Here the strain along [0001] under uniaxial stress is varied until the calculated mean nearest-neighbour distance of CdGeAsP (R3m) lies within 0.0010 Å of 2.4470 Å. All runs use PBEsol in VASP. No runs can be made between the listed settings, which are -3, -2, -1 and 0 %.

The first run, at 0 %, gives 2.4498 Å. The value obtained so far is too high. Because stretching a crystal usually moves its atoms apart, the search moves to -2 %, which gives 2.4403 Å. Drawing a straight line through the two most recent results puts the target near -0.6 %, so the next run uses the closest available setting, -1 %, and obtains 2.4449 Å. The search ends without a setting that satisfies the tolerance. Its best result comes from -1 %, at 2.4449 Å. Since the target of 2.4470 Å falls between the values for the adjacent settings -1 % and 0 %, a linear estimate between them puts the matching setting near -0.6 %.

All of these runs are collected in the following table, in the sequence in which they were carried out.

```
strain (%)  mean nearest-neighbour distance (Å)
0                                        2.4498
-2                                       2.4403
-1                                       2.4449
```